This search looks for the biaxial strain in the (0001) plane that brings the maximum zone-centre phonon frequency without LO shift of WC (WC type) to 643.25 cm⁻¹, to within 2.00 cm⁻¹, using PBE in GPAW 26.7.0. Because runs can only be performed at -3, -2, -1 and 0 %, the question comes down to choosing among these settings.

To begin with, a run at -2 % gives 630.67 cm⁻¹.

Since the value is too low and the direction is not yet known, a second run is made at -3 %. It yields 642.17 cm⁻¹. With that, the target of 643.25 cm⁻¹ is met within the tolerance, and two runs turned out to be enough.